Which of the 11 crystals that contain arsenic has a mean nearest-neighbour distance of 2.5553 Å, within 0.0090 Å? To answer this, candidates were calculated one after another with LDA in GPAW 26.7.0.

The mean atomic mass, which is already known for every candidate, is listed below.

```
candidate         mean atomic mass (u)
PdAsS (P2_13)                       71
AlSbAsN (P3m1)                      59
TaAs2 (C2/m)                       110
TaCrWAsP2 (Cm)                      92
In3As2P (Imm2)                      88
Ga4SbAs2P (Pmm2)                    73
Cu3AsSe4 (P-43m)                    73
GaInBiAs (P3m1)                    117
Al2GaAsP2 (Imm2)                    43
Al4As3P (P-43m)                     45
LaAs (rock salt)                   107
```

Among crystals that contain arsenic, earlier results show that a higher mean atomic mass generally goes with a larger mean nearest-neighbour distance. This trend guided the choice of candidates. AlSbAsN was calculated first, with a mean nearest-neighbour distance of 2.1423 Å. With the result below the target, the search moved to LaAs, whose mean atomic mass is higher at 107 u, and obtained 3.0331 Å. A linear estimate based on the two latest results puts the target near a mean atomic mass of 81 u. The nearest remaining candidate is In3As2P, with 88 u, which yielded 2.5509 Å. This crystal thus satisfies the target of 2.5553 Å and concludes the search.